### Finding the biaxial strain in the (0001) plane that gave CaAgAs (P-62m) a set density

Calculations with PET-MAD-S 1.6 in UPET 0.3.1 were used to find the biaxial strain in the (0001) plane that brought the density of CaAgAs (P-62m) to 5.856 g/cm³, within 0.010 g/cm³. The runs were limited to -1.6, -0.8, 0, +0.8 and +1.6 %. No other settings were possible.

A first calculation at +0.8 % gave 5.721 g/cm³. Since the value was too low and stretching a crystal usually lowers its density, the setting was moved to -0.8 %. That run gave 5.850 g/cm³. The search ended here, since the result was inside the tolerance. Total: two runs.